Which of 10 crystals of space group Pmm2 has a formation energy of -0.6852 eV/atom, within 0.0600 eV/atom? The formation energy is calculated with PBE in Quantum ESPRESSO, one candidate at a time. For reference, the mean nearest-neighbour distance of each candidate, known from previous calculations, is tabulated here.

```
candidate    mean nearest-neighbour distance (Å)
KLaZr2O6                                    2.19
TiVCu2                                      2.59
NbPtIrW5                                    2.58
In2Ag4SnSb                                  2.92
Zr2Ti3W3Si8                                 2.62
ZrHfNb2N4                                   2.23
Nb3MoCN3                                    2.17
ZnCd2SnO4                                   2.09
Hf2TeN                                      2.52
CaMgAsCl                                    2.66
```

The selection was guided by earlier results for crystals of space group Pmm2, according to which those with a larger mean nearest-neighbour distance mostly have a higher formation energy.

1. The search begins with In2Ag4SnSb, which gives 0.0597 eV/atom.
2. To bring the value down, Zr2Ti3W3Si8 is calculated (mean nearest-neighbour distance 2.62 Å, smaller): -0.3158 eV/atom.
3. Linear estimate: mean nearest-neighbour distance about 2.32 Å. The closest remaining candidate is ZrHfNb2N4, at 2.23 Å. Result: -1.3939 eV/atom.
4. A straight line through the last two results puts the target at a mean nearest-neighbour distance of about 2.49 Å. Of those left, Hf2TeN comes nearest (2.52 Å) and gives -0.6709 eV/atom.

The crystal sought is therefore this one. No further candidates were examined.